## Selecting from selenium vacancies in crystals that contain sulfur by defect formation energy

The question here is which of the 9 selenium vacancies in crystals that contain sulfur comes to a defect formation energy of 1.093 eV, to within 0.080 eV. Calculations are done one candidate at a time, with PET-OMat-S in UPET.

Values of outward shift of the neighbours from earlier calculations are listed for every candidate below.

```
candidate	crystal structure	defect	mean outward shift of neighbours (Å)
Pb2SeS	P4/mmm	Se vacancy, cell of 31 atoms	-0.09
HfSn2Se2S4	–	Se vacancy (next to 3 Sn), sheet, cell of 26 atoms	0.18
ZrSeS	–	Se vacancy, sheet, cell of 35 atoms	0.42
Mg3HgSeS3	Pm	Se vacancy, cell of 31 atoms	-0.05
Pb5Se2S3	R-3m	Se vacancy, cell of 29 atoms	-0.03
Hf3SnSe2S6	–	Se vacancy, sheet, cell of 35 atoms	0.20
Zn4TeSe2S	I-42m	Se vacancy, cell of 31 atoms	-0.08
Zn2SeS	R3m	Se vacancy, cell of 27 atoms	-0.28
MgCd2SeS2	Cm	Se vacancy, −2.4% biaxial strain in the (11-20) plane, cell of 23 atoms	-0.32
```

For selenium vacancies in crystals that contain sulfur, earlier results link a larger outward shift of the neighbours to a lower defect formation energy in most cases, so candidates were chosen with this in mind.

The search begins with the Se vacancy in Mg3HgSeS3, whose defect formation energy comes out at 1.395 eV. Too high. Moving to a larger outward shift of the neighbours, the search takes the Se vacancy in Pb5Se2S3, at -0.03 Å, which returns 2.208 eV. Contrary to the rule of thumb, the Se vacancy in Pb5Se2S3 ended up further from the target. Evidently outward shift of the neighbours is not all that counts. The search goes on. As the result exceeds the target, the next candidate has a larger outward shift of the neighbours. The Se vacancy in Hf3SnSe2S6 (0.20 Å) yields 1.123 eV. The result lies within the tolerance, which makes this the crystal being looked for.